This section looks at the mean nearest-neighbour distance of WMoTe2Se2 (P3m1). We look for the biaxial strain in the (0001) plane where it equals 2.620 Å, within 0.002 Å. All runs use rev-vdW-DF2 in VASP 6.6.1. Only the following settings are possible for the runs: -1.5, 0, +1.5 and +3 %.

The first result, at 0 %, is 2.613 Å. It is known that stretching a crystal usually moves its atoms apart. The current value is too low, so the next setting was +1.5 %. This run gave 2.624 Å. 0 % and +1.5 % are neighbouring settings. Their results enclose the target of 2.620 Å. Still, both miss the tolerance. The nearer result is for +1.5 %, at 2.624 Å. A straight line between them meets the target at about +1.0 %.